**Search for a target longitudinal speed of sound among crystals that contain thorium**

We looked for a longitudinal speed of sound of 6.03 km/s, within 0.10 km/s, among 13 crystals that contain thorium. One candidate at a time was calculated with SevenNet-0 in SevenNet.

The table below lists the mean nearest-neighbour distance of each candidate, taken from earlier calculations.

| candidate | structure | mean nearest-neighbour distance (Å) |
|---|---|---|
| ThIr2 | cubic Laves | 2.885 |
| ThAlRh | P-62m | 2.819 |
| ThYNi4B4C2 | Cmmm | 1.880 |
| ThCo2Ge2 | P4/nmm | 2.553 |
| ThZr2O6 | P-31m | 2.152 |
| ThSbSe | P4/nmm | 3.025 |
| Th2Al | I4/mcm | 3.099 |
| ThZr2O6 | C2/m | 2.086 |
| ThRbCuS3 | Cmcm | 2.605 |
| Th2SiGeTe2 | P4/mmm | 3.083 |
| ThGeTe | I4/mmm | 3.104 |
| ThPt3 | Cu3Au type | 2.999 |
| ThK2F6 | P-62m | 2.429 |

Earlier results for crystals that contain thorium show that those with a larger mean nearest-neighbour distance mostly have a lower longitudinal speed of sound. This trend guides the choice of candidates. We started with ThGeTe, which gave 3.56 km/s. With the result below the target, we turned to ThZr2O6 (C2/m), whose mean nearest-neighbour distance of 2.086 Å is smaller. It yielded 5.56 km/s. Since the value was below the target, we chose a crystal with a smaller mean nearest-neighbour distance. The choice was ThYNi4B4C2, at 1.880 Å, which gave 5.98 km/s. It is therefore the crystal that was looked for. The search required three runs.